Among 10 crystals that contain cadmium, we looked for a shear modulus of 15.51 GPa to within 0.50 GPa, calculating one candidate at a time with Stillinger-Weber in LAMMPS. Each candidate's volume per atom had been calculated earlier. These values are given below.

| candidate | volume per atom (Å³) |
|---|---|
| Cd2TeSe (P3m1) | 30.730 |
| CdHg4Te5 (I-4m2) | 33.755 |
| Zn5CdTe2Se3S (Cm) | 24.987 |
| ZnCd7Te8 (P3m1) | 33.187 |
| Cd3HgTe3S (R3m) | 31.472 |
| Cd6Te3SeS2 (P31m) | 29.659 |
| ZnCd4Se3S2 (Imm2) | 25.473 |
| ZnCd6Te6Se (Cm) | 32.184 |
| Zn2CdHgTe4 (R3m) | 30.955 |
| Zn3Cd2TeS4 (Imm2) | 23.362 |

The choice followed earlier results for crystals that contain cadmium, in which a larger volume per atom was mostly accompanied by a lower shear modulus. The search began with Cd3HgTe3S. Its shear modulus was 21.23 GPa. Too high. The next candidate, CdHg4Te5, had a larger volume per atom of 33.755 Å³ and came out at 15.44 GPa. This crystal met 15.51 GPa, which ended the search after two runs.